The question here is at which share of V replaced by Ta the lattice parameter c of TiV3O8 (P2/m) comes to 9.393 Å, to within 0.030 Å. Calculations with PBEsol in VASP are used to find it. We are restricted here to a fixed set of settings, namely 0, 33.3, 66.7 and 100 %.

Our starting point is 100 %. There the result is 9.677 Å. Too high at the first, end-of-range setting. That leaves settings on one side only. The next, 66.7 %, gives 9.408 Å. The result is within the tolerance of the target value, so no further runs are needed. In total the search took two runs.